Target: a density of 6.078 g/cm³ for V2Te2S (P-6m2), within 0.030 g/cm³. Variable: biaxial strain in the (0001) plane. Method: PBE in the unnamed plane-wave code. Runs are possible only at the following settings: -3.6, -2.4, -1.2 and 0 %.

The first run, at 0 %, gives 5.781 g/cm³.

The current value is too low. Since stretching a crystal usually lowers its density, the next run moves to -2.4 %, which gives 6.032 g/cm³.

Continuing in the same direction, the next run is at -3.6 %. It gives 6.162 g/cm³.

The search stops here without success. 6.078 g/cm³ falls between the results for -3.6 % and -2.4 %, which are adjacent settings, and neither comes within the tolerance. The nearest value, 6.032 g/cm³, belongs to -2.4 %. Interpolating linearly gives about -2.8 % for the target.